Which of the crystals of space group C2 has the minimum optical phonon frequency we want?

The question is which of 8 crystals of space group C2 has a minimum optical phonon frequency of 122 cm⁻¹, to within 3 cm⁻¹. To answer it, we calculate the minimum optical phonon frequency candidate by candidate, using LDA in VASP 6.6.1.

From earlier calculations we already know the mean nearest-neighbour distance of each candidate. Here they are:

```
candidate,mean nearest-neighbour distance (Å)
Si3Ge3N8,1.754
Si11Ge,2.345
Au4S3O3,2.105
Si2CO6,1.479
SiGeSe2S2,2.196
In4SeS5,2.544
In2Cu2Se3S,2.351
YScTa2O8,1.949
```

For crystals of space group C2, a larger mean nearest-neighbour distance mostly goes with a lower minimum optical phonon frequency, as earlier results show. That helps us decide which candidate to try. Our first candidate, In2Cu2Se3S, gives 61 cm⁻¹. The value is below the target. We move to a smaller mean nearest-neighbour distance and pick YScTa2O8, with 1.949 Å, which gives 120 cm⁻¹. So this is the crystal we were looking for, and the search stops here after two runs.